Goal: among 13 crystals that contain tin, find one with a volume per atom of 11.861 Å³ within 0.400 Å³. Each candidate is calculated in turn with SevenNet-0 using SevenNet.

Each candidate's mean atomic mass is known in advance and listed below.

| candidate | structure | mean atomic mass (u) |
|---|---|---|
| BaSnPbO4 | Cmc2_1 | 75.32 |
| Cu4SiSnO8 | P2/m | 37.78 |
| NaFeSn | P6_3/mmc | 65.85 |
| SiGeSn2O8 | Cmm2 | 38.84 |
| ZrSi4Ge4SnC2 | Pmm2 | 53.07 |
| ZrHfSn2O8 | P222 | 52.93 |
| GaAuSn2O6 | R3 | 60.01 |
| MgSnAs2 | R3m | 73.21 |
| Zr2HfNi3Sn3 | Imm2 | 99.24 |
| SrSn2PbO6 | P4/mmm | 62.82 |
| Co2CuSn | Heusler | 75.03 |
| Zn2CdSnO4 | Pm | 53.23 |
| GaFe6Sn | P4/mmm | 65.44 |

Guiding the choice is a trend from earlier results for crystals that contain tin: those with a higher mean atomic mass mostly have a larger volume per atom.

The first candidate is SrSn2PbO6, and its volume per atom comes out as 13.963 Å³.

That is too high, so a crystal with a lower mean atomic mass is next: Zn2CdSnO4, whose mean atomic mass is 53.23 u. It gives 14.342 Å³.

Against expectation, Zn2CdSnO4 lands further from the target. Clearly mean atomic mass alone does not decide, and the search continues. Since the result exceeds the target, SiGeSn2O8 follows, with a lower mean atomic mass of 38.84 u, and yields 10.655 Å³.

Too low. Turning to a higher mean atomic mass, the next candidate is ZrHfSn2O8 (52.93 u), which gives 11.673 Å³.

The search ends here, after four runs: this crystal meets the target, 11.861 Å³.